# Selecting among crystals that contain carbon by maximum zone-centre phonon frequency without LO shift

The search covers 9 crystals that contain carbon and stops at one whose maximum zone-centre phonon frequency without LO shift is 448 cm⁻¹, within 10 cm⁻¹. Calculations use PBE in CP2K, one candidate per run. Values of the mean nearest-neighbour distance, known from earlier calculations, are available for every candidate:

```
candidate         mean nearest-neighbour distance (Å)
ZrSi2Ge2C (Imm2)                                2.201
VGaC2 (P6_3mc)                                  1.923
ZrSiC2 (P-4m2)                                  2.011
NbC (rock salt)                                 2.240
GeSiC2 (P3m1)                                   1.921
Ge3C (P2/m)                                     2.042
TaMoC2 (P-3m1)                                  2.238
Pb3C (P-4m2)                                    2.597
ZrAlCN (P4/mmm)                                 2.231
```

Among crystals that contain carbon, a larger mean nearest-neighbour distance mostly goes with a lower maximum zone-centre phonon frequency without LO shift, according to earlier results. This guides the choice of candidates. Calculation of ZrSi2Ge2C comes first and gives 788 cm⁻¹. To lower the result, the search moves to a larger mean nearest-neighbour distance, choosing Pb3C (2.597 Å). Its result is 444 cm⁻¹. That is within the tolerance, which ends the search with this crystal.